Using PET-OMat-S in UPET 0.3.1, we calculate the formation energy of 12 crystals that contain molybdenum one by one until we find a formation energy of -0.32 eV/atom within 0.04 eV/atom.

From earlier calculations we have the following values of mean nearest-neighbour distance for the candidates.

| candidate | structure | mean nearest-neighbour distance (Å) |
|---|---|---|
| AlMo3C2 | P6_3/mmc | 2.2310 |
| MgMoN2 | P6_3/mmc | 2.1488 |
| IrMoSiGe | Pmm2 | 2.6124 |
| W3MoSi7Ge | Imm2 | 2.6064 |
| W2MoSi6 | Fmmm | 2.6079 |
| Cr4WMo3N8 | P-3m1 | 2.0818 |
| Rh2WMo | P4/mmm | 2.7515 |
| NiRu2Mo | P-6m2 | 2.6160 |
| Hf5WMo2N8 | Pm | 2.2228 |
| TaW2Mo | Ama2 | 2.6335 |
| HfTa2WMo2C6 | Pm | 2.1857 |
| Mo6BC3 | Amm2 | 2.2655 |

Previous results for crystals that contain molybdenum indicate that the formation energy is mostly higher when the mean nearest-neighbour distance is larger. That helps us choose among the candidates.

The first calculation, for MgMoN2, gives -0.95 eV/atom.

The result is below target, so W3MoSi7Ge, with a larger mean nearest-neighbour distance of 2.6064 Å, is next. It gives -0.31 eV/atom.

This crystal matches the target of -0.32 eV/atom, and the search ends after two runs.